# CuBiH4 (Cmmm): the pressure that gives a chosen mean nearest-neighbour distance

The mean nearest-neighbour distance of CuBiH4 (Cmmm) should reach 1.764 Å within 0.001 Å. The pressure is varied to find the point. Method: PBE+D3(BJ), program: the unnamed code. Calculations can be done for 0, 1, 2 and 4 GPa and for no other settings.

Starting point: 0 GPa. Result: 1.766 Å. Pressure usually brings the atoms closer together. The value so far is too high. So 2 GPa is tried next. It gives 1.755 Å.

0 GPa and 2 GPa bracket the target. So 1 GPa is tried next. Result: 1.761 Å. The target 1.764 Å lies between the results for 0 GPa and 1 GPa. These two are neighbours among the available settings. Both results are outside the tolerance. The closest is 0 GPa, at 1.766 Å. Linear interpolation puts the target at about 0.4 GPa.